This entry records a search among 14 crystals that contain oxygen for one with a minimum direct gap of 5.845 eV, to within 0.200 eV. Candidates are calculated one after another using PBE+D3(BJ) in Quantum ESPRESSO 7.5. For each candidate, the volume per atom is available from earlier work and is summarised here.

```
candidate,volume per atom (Å³)
H2O (Cmc2_1),9.63
LaAlO3 (cubic perovskite),10.80
BiClO (P4/nmm),18.62
KBiO2 (P4mm),17.43
Hg2IO (C2/c),25.77
H2O (C222_1),8.53
SiO2 (P3_221),12.58
ZnO (P4_2/mnm),12.60
Ge2CO2 (I-4m2),12.20
NaHO (P4/nmm),10.43
Sr4As2O (I4/mmm),26.92
MgO (P6_3/mmc),11.07
SI2O6 (C2/c),16.64
La2O3 (P6/mmm),22.80
```

Among crystals that contain oxygen, a larger volume per atom has in earlier results mostly gone with a smaller minimum direct gap, and the selection is made accordingly.

The first calculation, for Hg2IO, yielded 0.976 eV. As the value is too low, the search moved to a smaller volume per atom, choosing H2O (Cmc2_1) (9.63 Å³). The calculation gave 5.789 eV. This identifies the crystal in question, and no further candidates were examined.